**Which of the crystals of space group P-6m2 has the wanted density**

Which of 14 crystals of space group P-6m2 has a density of 2.86 g/cm³, within 0.30 g/cm³? The density is calculated with PBE in the unnamed plane-wave code, one candidate at a time. We already know the mean atomic mass of each candidate. The values are these:

| candidate | mean atomic mass (u) |
|---|---|
| Mg5Te2 | 53.8 |
| ScSbS3 | 52.6 |
| Sc2SiF2 | 31.2 |
| ZnO4 | 25.9 |
| Ta3N | 139.2 |
| Hf5C3 | 116.1 |
| Bi2Se3 | 131.0 |
| CoRu5 | 94.0 |
| RbCu2Os | 100.7 |
| W2Cl3 | 94.8 |
| CdO5 | 32.1 |
| C | 12.0 |
| Ta4O | 148.0 |
| Rh3Ir2 | 138.6 |

For crystals of space group P-6m2, earlier results show that mean atomic mass and density mostly rise together: a higher mean atomic mass usually means a higher density. The choice follows from this.

The search starts with W2Cl3, which gives 5.12 g/cm³.

The value exceeds the target, which points to a crystal with a lower mean atomic mass. Mg5Te2 has 53.8 u, and its calculation gives 3.18 g/cm³.

The linear estimate from the last two results is a mean atomic mass of about 47.0 u. Of the crystals left, ScSbS3, at 52.6 u, is nearest, and it gives 3.75 g/cm³.

This runs against the rule of thumb: ScSbS3 takes us further from the target. Other factors besides the mean atomic mass play a part, so the search goes on. To bring the value down, we pick a crystal whose mean atomic mass is lower: CdO5, at 32.1 u. The result is 2.92 g/cm³.

Its value matches the target of 2.86 g/cm³ within the tolerance, and the search stops after four runs.